# Finding the strain along [001] under uniaxial stress that gives SrTi2PbO6 (Imm2) the wanted band gap

At which strain along [001] under uniaxial stress does the band gap of SrTi2PbO6 (Imm2) reach 2.764 eV, within 0.010 eV? I answer this question with PBE+U calculations in SIESTA 5.4.2. Before these calculations, I relaxed the crystal structures with PBE. For this question, I am limited to -1.5, 0, +1.5 and +3 %.

I begin at 0 %, which gives 2.628 eV. Since the result lies below the target and one run says nothing about the direction, I add a run at +1.5 %, which gives 2.704 eV. A straight line through the last two runs reaches the target at about +2.7 %. The nearest setting available is +3 %, which gives 2.761 eV. That is close enough to the target of 2.764 eV, and I stop after three runs.